We seek the pressure at which the mean nearest-neighbour distance of Zr (bcc) reaches 3.079 Å within 0.001 Å, using calculations with rSCAN in VASP. Computations were restricted to 0, 0.5, 1 and 1.5 GPa.

The calculation at 0 GPa comes first and gives 3.094 Å. The value so far is too high. Since pressure usually brings the atoms closer together, the next setting is 0.5 GPa, which gives 3.088 Å. Continuing in the same direction to 1.5 GPa gives 3.077 Å, as the last step was not large enough. The results at 0.5 GPa and 1.5 GPa bracket the target. A run at 1 GPa, between the two, gives 3.083 Å. The target of 3.079 Å falls between the results for 1 GPa and 1.5 GPa, two adjacent settings, and no available setting reaches it within tolerance. The closest run is 1.5 GPa, giving 3.077 Å. Straight-line interpolation puts the target at roughly 1.33 GPa.